### Pressure as a control parameter for the density of Th5Sb3 (P6_3/mcm)

The aim was to identify the pressure at which Th5Sb3 (P6_3/mcm) has a density of 10.8 g/cm³, within 0.1 g/cm³. To this end, r2SCAN calculations were carried out with the unnamed plane-wave code. Runs can be performed only at the settings 0, 2, 4 and 8 GPa, and no intermediate values are accessible.

The search was started at 0 GPa, where 10.3 g/cm³ was found. The value obtained so far was too low. Since pressure raises the density, the search moved to 2 GPa, which gave 10.5 g/cm³. Linear estimation from the last two runs gives approximately 5.0 GPa. The calculation was therefore performed at 4 GPa, the nearest setting available, and gave 10.8 g/cm³. With this value, the target is reproduced within the tolerance, and the search was terminated.

All runs described above are listed in the following table in the order in which they were performed.

| pressure (GPa) | density (g/cm³) |
|---|---|
| 0 | 10.3 |
| 2 | 10.5 |
| 4 | 10.8 |